# Biaxial strain in the (001) plane and the strain normal to the plane of PtO2 (Pnnm)

At which biaxial strain in the (001) plane does the strain normal to the plane of PtO2 (Pnnm) reach 1.8 %, within 0.2 %? Calculations with PET-OMat-S in UPET answer this question. At present, runs can be set up at -2.4, -1.2, +1.2 and +2.4 % only.

A first run at -1.2 % results in 0.9 %.

Because a crystal that is stretched in a plane usually gets thinner across it, a value that is too low calls for a move toward -2.4 %. The run there gives 1.8 %.

With 1.8 % at -2.4 %, the target of 1.8 % is met after two runs.